## Share of Sn replaced by Ge and the density of LiSnNO (Pca2_1)

The aim is to find the share of Sn replaced by Ge at which the density of LiSnNO (Pca2_1) reaches 4.39 g/cm³, within 0.04 g/cm³. Calculations with MACE-MPA-0 in MACE 0.3.16 are used to answer this. Runs can be carried out at 0, 25, 50, 75 and 100 %, and at no other settings.

At 25 %, the initial calculation yields 4.61 g/cm³. Too high a value after one run leaves the direction open, so 50 % is tried next and gives 4.40 g/cm³. After two runs, the setting 50 % yields 4.40 g/cm³, which meets the target of 4.39 g/cm³.